The aim is to find, among 8 crystals of space group P3m1, one with a longitudinal speed of sound of 6.51 km/s to within 0.10 km/s. I compute the longitudinal speed of sound for one candidate at a time using PBEsol in the unnamed code.

The following table lists the mean atomic mass of all candidates, which is known beforehand.

<table>
<tr><th>candidate</th><th>mean atomic mass (u)</th></tr>
<tr><td>Mg2ZnCdTe4</td><td>92.10</td></tr>
<tr><td>Sc3Ga2InN6</td><td>39.43</td></tr>
<tr><td>GeSn2Se2S</td><td>83.34</td></tr>
<tr><td>TaMoAsC</td><td>90.96</td></tr>
<tr><td>Ga6As5P</td><td>68.66</td></tr>
<tr><td>Zn3HgTe2Se2</td><td>101.23</td></tr>
<tr><td>GaIn3As4</td><td>89.23</td></tr>
<tr><td>MgCu3Se2S2</td><td>54.63</td></tr>
</table>

For crystals of space group P3m1, earlier results indicate that the longitudinal speed of sound is mostly lower where the mean atomic mass is higher. This guides my choice.

1. The first candidate is Zn3HgTe2Se2, for which I obtain 3.52 km/s.
2. With the result below the target, I move to MgCu3Se2S2, whose mean atomic mass of 54.63 u is lower. The calculation gives 4.54 km/s.
3. Too low. A crystal with a lower mean atomic mass comes next, namely Sc3Ga2InN6 at 39.43 u, which gives 7.70 km/s.

I stopped the search once no untried candidate remained with mean atomic mass between 39.43 u and 54.63 u, the range implied by my results and by the search rule. In total I made three runs. The closest I came was Sc3Ga2InN6's 7.70 km/s.